This section locates the biaxial strain in the (010) plane at which the calculated in-plane stress of ScNbSi2 (Pmn2_1) equals -7.612 GPa, within 0.700 GPa. All runs use PBEsol in VASP. Only the settings -2.4, -1.2, +1.2 and +2.4 % are admissible for the calculations.

We start at +2.4 % and obtain 6.346 GPa. +1.2 % is chosen next because the value is too high and more stretching needs more tensile stress. This run gives 3.293 GPa. From a straight line through the last two runs, the target lies near -3.1 %. Running at the nearest setting, -2.4 %, yields -7.150 GPa. The result is close enough to the target of -7.612 GPa, so no further runs are needed.

The table below summarizes every run in chronological order.

| strain (%) | in-plane stress (GPa) |
|---|---|
| 2.4 | 6.346 |
| 1.2 | 3.293 |
| -2.4 | -7.150 |